**Finding a crystal with a wanted effective electron mass among crystals that contain tin**

Sought: a crystal among 12 crystals that contain tin with an effective electron mass of 0.63 mₑ, to within 0.02 mₑ. Calculations use r2SCAN in VASP 6.6.1, one candidate after another. The following values of band gap for the candidates come from earlier calculations.

| candidate | structure | band gap (eV) |
|---|---|---|
| Ca3SnSe4 | Pmmm | 1.4 |
| SnSiO4 | P-42_1m | 2.9 |
| Hf3SnO8 | Pm-3m | 1.2 |
| Tl2SnF6 | Fm-3m | 4.9 |
| Sr2HfSnO6 | C2/m | 4.9 |
| Li2HgSnSe3S | Cm | 1.3 |
| CsSnI2Cl | P4/mmm | 0.5 |
| Zn2Cd3Sn3O8 | C2 | 1.0 |
| Sn2SO5 | C2/m | 2.8 |
| SiSn3O8 | P2/m | 2.2 |
| In2CdSnP4 | I-42m | 0.9 |
| Sn2Sb2O7 | Fd-3m | 2.4 |

The choice rests on earlier results for crystals that contain tin, in which a larger band gap mostly comes with a larger effective electron mass. First up is Ca3SnSe4, with a result of 0.17 mₑ. Too low, so the search moves to a larger band gap. Tl2SnF6, at 4.9 eV, gives 0.64 mₑ. Its result matches the target of 0.63 mₑ within the tolerance, and the search stops after two runs.